Density of Zr2HfTaGe4 (Pmmm) as a function of biaxial strain in the (010) plane

For Zr2HfTaGe4 (Pmmm), we look for the biaxial strain in the (010) plane that gives a density of 9.507 g/cm³ within 0.010 g/cm³. The density is calculated with PET-OMAD-S, using UPET 0.3.1. Runs can be done at -1, -0.5, 0, +0.5 and +1 %, and at no other setting.

At 0 %, the first run gives 9.615 g/cm³. At this point the result is too high. It is known that stretching a crystal usually lowers its density. Applying this, the next setting is +1 %, and the run gives 9.507 g/cm³. The value is close enough to the target of 9.507 g/cm³, so no further run is needed.